For CdF2 (fluorite), we want a band gap of 3.054 eV (within 0.010 eV) and ask which pressure gives it. Calculations with WC in SIESTA 5.4.2 were used to find out. The runs were limited to 0, 2.5, 5 and 10 GPa, so no other settings were available to us.

At 0 GPa, the result is 2.954 eV. The value from the first run, at the extreme setting, was too low. With only one direction left to go, we moved on to 2.5 GPa. This run gave 3.032 eV.

The last step went the right way but not far enough, so we went on to 5 GPa. It gives 3.081 eV. Neither 2.5 GPa nor 5 GPa gets within the tolerance of the target, even though 3.054 eV lies between their results and no setting lies between them. The best we have is 2.5 GPa at 3.032 eV. Interpolating linearly gives an estimate of about 3.6 GPa.